## Identification of a crystal with the required Young's modulus among crystals that contain silicon

From 8 crystals that contain silicon, a crystal with a Young's modulus of 285.2 GPa, within 8.0 GPa, is to be found. Candidates are calculated singly with PBE in CP2K. For each candidate, the mean nearest-neighbour distance from previous calculations is shown in the table below.

| candidate | structure | mean nearest-neighbour distance (Å) |
|---|---|---|
| SiPb3 | R3m | 2.8161 |
| CoIr2Si6 | I4/mmm | 2.4014 |
| YNi2Si2 | I4/mmm | 2.4602 |
| Si2Ge | I-4m2 | 2.4005 |
| Si2Ge3Sn3 | Cm | 2.5676 |
| HfSiO4 | I4_1/amd | 1.7174 |
| Ni3PtSiGe3 | Pm | 2.3754 |
| SiGe2SnO8 | Pmmm | 1.8981 |

For crystals that contain silicon, earlier calculations indicate that the Young's modulus is mostly lower where the mean nearest-neighbour distance is larger. Candidates are selected with this in mind.

1. First, Si2Ge is calculated. Its Young's modulus is 141.2 GPa.
2. Too low. A smaller mean nearest-neighbour distance is chosen next, that of SiGe2SnO8 (1.8981 Å), which yields 290.7 GPa.

The crystal sought is thus identified after two runs.